At which biaxial strain in the (001) plane does the density of Li2MnF6 (P4_2/mnm) come to 3.426 g/cm³, give or take 0.006 g/cm³? We answer this with PBEsol runs in VASP. The available settings are limited to -2.4, -1.6, -0.8 and 0 %, and the answer must be sought among these.

Starting point 0 %, result 3.311 g/cm³. With the value too low and knowing that stretching a crystal usually lowers its density, we step over to -0.8 %. That run gives 3.350 g/cm³. Drawing a straight line through the last two points puts the target near -2.36 %. So next is -2.4 %: 3.428 g/cm³. That is within the tolerance, so the search stops here after three runs.

For the record, every run described so far is listed below in the order it was done.

```json
[
  {"strain (%)": 0, "density (g/cm³)": 3.311},
  {"strain (%)": -0.8, "density (g/cm³)": 3.350},
  {"strain (%)": -2.4, "density (g/cm³)": 3.428}
]
```